Calculations with LDA in VASP 6.6.1 determine the biaxial strain in the (10-10) plane at which ScAl2GaO6 (R3) has a density of 4.492 g/cm³, to within 0.010 g/cm³. Runs are available only at 0, +1.2, +2.4 and +3.6 %.

Starting at +1.2 %, the calculation gives 4.632 g/cm³. The last result was too high. Given that stretching a crystal usually lowers its density, +3.6 % is chosen next. It yields 4.495 g/cm³. The result lies within tolerance. Total: two runs.